Task: find the strain along [100] under uniaxial stress at which the mean nearest-neighbour distance of BaTiO3 (Amm2) reaches 2.0593 Å, within 0.0008 Å. Calculations with PBE in VASP 6.6.1 answer this. At -2.4, -1.6, -0.8 and 0 % a run is possible, and at no other setting.

A first calculation at 0 % returns 2.0691 Å.

So far the result is too high, and stretching a crystal usually moves its atoms apart. That points to −1.6 %, which gives 2.0594 Å.

This lies within the tolerance. Done in two runs.